**Search among crystals of space group P3m1 for a target maximum zone-centre phonon frequency without LO shift**

To find which of 9 crystals of space group P3m1 reaches a maximum zone-centre phonon frequency without LO shift of 898.0 cm⁻¹ within 20.0 cm⁻¹, we ran PET-OMAD-S calculations in UPET, one candidate at a time. From earlier calculations we had the following values of mean nearest-neighbour distance for the candidates.

```
candidate    mean nearest-neighbour distance (Å)
MgCd5Te3Se3                               2.6932
ZrTa2MoC2                                 2.1732
VSi3C4                                    1.8942
AlGa2As3                                  2.4532
GePbC                                     2.2202
Cd4SeS3                                   2.5360
Ga3InSb2N6                                2.0417
Al3Ga2BP6                                 2.2585
Mg3Zn3TeS5                                2.3803
```

For crystals of space group P3m1, earlier results indicated that the maximum zone-centre phonon frequency without LO shift is mostly lower where the mean nearest-neighbour distance is larger. The choice was guided by this.

A first calculation for MgCd5Te3Se3 gave 271.4 cm⁻¹.

Too low. The next candidate, Ga3InSb2N6, had a smaller mean nearest-neighbour distance of 2.0417 Å and came out at 686.1 cm⁻¹.

Since the result was too low, we chose VSi3C4, with a smaller mean nearest-neighbour distance (1.8942 Å). Its result was 884.1 cm⁻¹.

That matched the target of 898.0 cm⁻¹, and no further crystals were checked.